Here we search for one setting. What biaxial strain in the (100) plane brings the density of FeC5O5 (C2/c) to 1.90 g/cm³? We accept any result within 0.01 g/cm³. The runs use the unnamed code with r2SCAN+D3(BJ). The available settings are -2.4, -1.2, 0, +1.2 and +2.4 %. No values in between can be computed here.

First try: 0 %. This gives 1.97 g/cm³. So far the value is too high. Since stretching a crystal usually lowers its density, the search moves to +2.4 %. That run gives 1.90 g/cm³. That is within the tolerance, so the search ends.